The task is to locate the strain along [010] under uniaxial stress for which the uniaxial stress of Si2SnO6 (C222) equals −1.604 GPa, with a tolerance of 0.200 GPa. All runs use rigid-ion Morse in LAMMPS. Calculations are available only at -2.4, -1.2, +1.2 and +2.4 %, so the question can be answered only for these settings.

A first calculation is made at −1.2 % and gives −0.780 GPa.

As the result is too high and more stretching needs more tensile stress, the search moves to −2.4 %. That run gives −1.503 GPa. This lies within the tolerance, and the search ends.